## Finding the pressure at which Sc (hcp) reaches a target elastic constant C11

At what pressure does Sc (hcp) reach an elastic constant C11 of 125.97 GPa, within 1.00 GPa? Calculations with PBEsol in Quantum ESPRESSO can answer that, as follows. The set of settings is fixed at 0, 2, 4 and 6 GPa, and runs outside that set are not possible.

Starting at 0 GPa, the calculation gives 107.35 GPa. At an end of the range, the first value was too low. There is nothing further out to try, so the search steps inward to 4 GPa, where the value is 126.33 GPa. This result is close enough to 125.97 GPa, and the search ends after two runs.